Locating the pressure at which BeSe (zinc blende) reached the desired volume per atom

We sought the pressure at which BeSe (zinc blende) had a volume per atom of 14.2 Å³, within 0.2 Å³, and answered the question with PBE in the unnamed code. Calculations could be performed at -2, -1, 0, 0.9, 2.1, 4.5, 9, 15, 22.5, 30 and 50 GPa, and at these settings alone.

The value obtained in the first run, at 0 GPa, was 17.4 Å³.

The value obtained so far was too high. Since pressure lowers the volume per atom, the next run used 9 GPa, which gave 15.7 Å³.

A linear estimate from the last two runs placed the target near 16.94 GPa. The run was made at the nearest available setting, 15 GPa, and gave 14.9 Å³.

A straight line through the two most recent runs met the target at roughly 20.25 GPa. Since 22.5 GPa was the nearest available setting, it was taken next. It gave 14.2 Å³.

This result met the target of 14.2 Å³ within the tolerance, which ended the search after four runs.